The question was at which pressure the volume per atom of Ni2SeO (P4/mmm) came to 11.71 Å³, within 0.03 Å³. This was answered by PBEsol calculations in Quantum ESPRESSO 7.5. Only the settings 0, 2.5, 5 and 7.5 GPa were available for runs.

A first calculation at 0 GPa gave 12.05 Å³.

So far the result was too high. It is known that pressure lowers the volume per atom. On that basis 5 GPa was chosen next. It gave 11.70 Å³. At 5 GPa the value was 11.70 Å³, close enough to 11.71 Å³. The search ended after two runs.